# Step by step: matching a target elastic constant C11 among crystals of space group P4/mmm

Which of these 16 crystals of space group P4/mmm has an elastic constant C11 of 514.9 GPa, to within 10.0 GPa? To find out, we calculate the elastic constant C11 for one candidate at a time, using PBE in Quantum ESPRESSO.

The table below lists the mean nearest-neighbour distance of each candidate, known from earlier calculations.

```
candidate  mean nearest-neighbour distance (Å)
NaLaAsI                                  3.086
SrCaF4                                   2.438
CuAu                                     2.737
LiInS                                    2.559
La2PN                                    2.864
YSc2AlN4                                 2.102
AgAu                                     2.926
InBiN2                                   2.472
Cs5ICl4                                  3.566
K5ICl4                                   3.244
BaPbO2                                   2.695
Al2CuRh                                  2.595
Rb5ICl4                                  3.398
GaAlN2                                   2.088
VAl                                      2.666
BaSrTeO                                  3.097
```

Among crystals of space group P4/mmm, a larger mean nearest-neighbour distance mostly goes together with a lower elastic constant C11, as earlier results show. This gives us a useful hint for choosing the next candidate.

1. The first candidate is LiInS. Its elastic constant C11 comes out as 62.2 GPa.
2. Too low, so next comes YSc2AlN4 with a smaller mean nearest-neighbour distance of 2.102 Å, giving 354.6 GPa.
3. Since the value is too low, a crystal with a smaller mean nearest-neighbour distance is chosen next. This is GaAlN2, with 2.088 Å, and it gives 517.5 GPa.

We can stop here: this crystal meets the target of 514.9 GPa.